## Target minimum direct gap for MgZnO2 (R3m): search over thickness of a film with (11-20) faces

At which thickness of a film with (11-20) faces does the minimum direct gap of MgZnO2 (R3m) come to 3.820 eV, within 0.010 eV? Calculations with HSE06@PBE in GPAW are used to answer this. The geometries used here had been relaxed with PBE. Calculations are available only at the following settings: 4.9, 6.5, 8.2 and 9.8 Å.

The search starts at 8.2 Å, with a result of 3.690 eV. Being too low, and with the direction not yet known from one run, the result calls for a second run at 9.8 Å. This gives 3.627 eV. The step went the wrong way, so the search turns to 4.9 Å, on the opposite side. The result is 3.822 eV. This lies within the tolerance of the target value, and the search ends here.

The runs described above are given in the table below in chronological order.

| thickness (Å) | minimum direct gap (eV) |
|---|---|
| 8.2 | 3.690 |
| 9.8 | 3.627 |
| 4.9 | 3.822 |